The question is at which biaxial strain in the (110) plane the in-plane stress of SrF2 (fluorite) reaches 2.000 GPa, within 0.200 GPa. Calculations with PBEsol in VASP 6.6.1 answer it. We can run calculations at the following settings only: -1.6, -0.8, +0.8 and +1.6 %.

A first calculation at -0.8 % yields -1.034 GPa. The current value is too low. From physics, more stretching needs more tensile stress. The search therefore moves to +0.8 %. This run gives 0.974 GPa. Drawing a straight line through the last two results gives about +1.62 % for the target. The nearest setting available is +1.6 %. It yields 1.906 GPa. That meets the target of 2.000 GPa. No further runs are needed.